For InB2N3 (single layer), the strain along the line at right angles to a shortest lattice vector under uniaxial stress is varied until the minimum direct gap equals 3.575 eV within 0.006 eV. Each run uses LAK in VASP. The structures used here come from a prior relaxation with LDA. The settings at which a run can be performed are 0, +0.75, +1.5 and +3 %, and no intermediate values are available.

A first calculation at 0 % gives 3.588 eV.

The first run used the outermost setting and gave a value that is too high. Only settings on one side remain, so the next run uses +0.75 %. It gives 3.557 eV. The search stops here without success. 3.575 eV falls between the results for 0 % and +0.75 %, which are adjacent settings, and neither comes within the tolerance. The nearest value, 3.588 eV, belongs to 0 %. Interpolating linearly gives about +0.31 % for the target.